The strain along [0001] under uniaxial stress at which SiGe3 (P3m1) has the wanted mean nearest-neighbour distance

Goal: find the strain along [0001] under uniaxial stress at which SiGe3 (P3m1) has a mean nearest-neighbour distance of 2.4145 Å (±0.0006 Å). All runs used PBEsol in GPAW 26.7.0. Runs are only available at -1.5, -1, -0.5 and 0 %.

First run at 0 %, result 2.4232 Å.
Stretching a crystal usually moves its atoms apart. With the current value too high, that points to -1 %, and the run there gives 2.4148 Å.
That is within the tolerance, so the search stops here.